**Screening point defects in crystals that contain scandium for a given substitution energy**

Using GPAW with PBE, we calculate the substitution energy of 15 point defects in crystals that contain scandium one by one until one comes to 4.12 eV, within 0.20 eV.

Earlier calculations already provide the distance to the site's neighbours for every candidate, listed here.

```
candidate   crystal structure                             defect  mean distance to neighbours (Å)
ScVSi2S2                 P4mm         Ti-doped, cell of 24 atoms                           2.6380
YSc2InN4                I-4m2         Zr-doped, cell of 32 atoms                           2.2682
ScTa2AlO8                Imm2          P-doped, cell of 36 atoms                           2.4082
ScFe2             cubic Laves          Y-doped, cell of 24 atoms                           2.9699
ScCuSi                  P-62m         In-doped, cell of 27 atoms                           2.7274
Sc2MnSe4             I4_1/amd         Sb-doped, cell of 28 atoms                           2.7343
ScGe2SbSe5                  –  Cd-doped, sheet, cell of 36 atoms                           2.8920
LiSc2Ga2               P4/mbm         Hf-doped, cell of 30 atoms                           3.1977
Sc2PBr3                P4/mmm          S-doped, cell of 24 atoms                           2.7668
ScAl5N6                    R3          C-doped, cell of 24 atoms                           2.0419
ScNbB4                   Pmmm          S-doped, cell of 24 atoms                           1.9831
YScInN3                  Imm2         Sn-doped, cell of 30 atoms                           2.3137
ScAl2P3                 P-6m2          C-doped, cell of 24 atoms                           2.2504
LiScSn           half-Heusler         Cd-doped, cell of 24 atoms                           2.8709
ScAlN2                   R-3m         Ge-doped, cell of 28 atoms                           2.0822
```

The choice is guided by earlier results for point defects in crystals that contain scandium: where the distance to the site's neighbours is larger, the substitution energy is mostly lower.

The first candidate is C-doped ScAl2P3, and its substitution energy comes out as 2.62 eV.

To raise the value, the next candidate has a smaller distance to the site's neighbours. This is C-doped ScAl5N6 at 2.0419 Å, giving 4.11 eV.

This is within the tolerance, so this crystal is the one sought.